At which pressure does the volume per atom of GaInTeSe (P2/m) come to 25.9 Å³, within 0.1 Å³? We answer this with calculations using PET-OMat-S in UPET. The settings available for the runs were 0, 1, 2 and 3 GPa, and no others.

At 0 GPa, the first calculation gives 26.5 Å³.

The value so far is too high. Since pressure lowers the volume per atom, the next setting should lie on the side that corrects this, so we try 2 GPa, which gives 25.4 Å³.

Drawing a straight line through the last two results, we expect the target at about 1.1 GPa. The nearest setting we can use is 1 GPa. It gives 25.9 Å³.

Since the result now agrees with the target within the tolerance, no further runs are needed.